Calculations with LDA in GPAW 26.7.0 are made one candidate at a time, to find which of 11 crystals that contain germanium has a minimum direct gap of 1.871 eV, within 0.100 eV. Before these calculations, the crystal structures had been relaxed with PBEsol.

For every candidate, the mean atomic mass is known in advance, as follows.

| candidate | mean atomic mass (u) |
|---|---|
| Zn4SiGeO8 (I-4) | 35 |
| Si3GeO8 (C2/m) | 24 |
| GeO2 (P4_2/mnm) | 35 |
| Si3Ge (R3m) | 39 |
| HfSiGe4N8 (R3m) | 44 |
| Li2TiGeO5 (P4/nmm) | 24 |
| Si3GeO8 (P2/m) | 24 |
| ZrSi2GeO8 (I-4m2) | 29 |
| Ge3Sn2Te4Se (Cm) | 104 |
| Ge2N2O (Cmc2_1) | 38 |
| TiGe3O8 (C2/m) | 33 |

Earlier results for crystals that contain germanium show that those with a higher mean atomic mass mostly have a smaller minimum direct gap, which helps guide the choice.

First up is Ge3Sn2Te4Se, with a result of 0.285 eV. Below the target, then. Next in line is HfSiGe4N8, chosen for its lower mean atomic mass of 44 u, and it gives 1.927 eV. This crystal fits, and the search ends here.